Setting the uniaxial stress of SiGe2SnO8 (Pmmm) by varying the strain along [010] under uniaxial stress

Calculations with MACE-MPA-0+D3(BJ) in MACE 0.3.16 are used to find the strain along [010] under uniaxial stress at which the uniaxial stress of SiGe2SnO8 (Pmmm) equals -4.40 GPa within 0.80 GPa. Runs are restricted to -2, -1, +1 and +2 %, and the search is confined to these settings.

First, -2 %: the run gives -8.50 GPa. It is known that more stretching needs more tensile stress. Because the current value is too low, the next run used -1 % and obtained -4.12 GPa. That result is within the tolerance, and the search stops after two runs. An exact -4.40 GPa would lie at roughly -1.06 %, interpolating between the runs.